Aim: find the pressure at which MgSnO2 (P4mm) has a band gap of 2.23 eV (tolerance 0.05 eV). Method: HSE06@PBE, run in GPAW 26.7.0. All crystal structures had first been relaxed with PBE+D3(BJ). Possible settings for the runs: 0, 2, 4 and 6 GPa only.

First run at 4 GPa: 1.60 eV.

Result below target, direction not yet known. A further run at 0 GPa gives 2.23 eV. That meets the target of 2.23 eV within tolerance. No further runs needed.